For CaLaAlO4 (I4mm), the band gap is to be brought to 2.93 eV within 0.01 eV by choosing the biaxial strain in the (110) plane. Runs use PBE in Quantum ESPRESSO. No setting other than 0, +1, +2 and +3 % can be run.

The first run, at 0 %, gives 3.04 eV. Since the first run sat at the edge of the available settings and its value was too high, the remaining settings all lie on one side. Of these, +2 % is tried next and gives 2.93 eV. That meets the target of 2.93 eV within the tolerance, so no further runs are needed.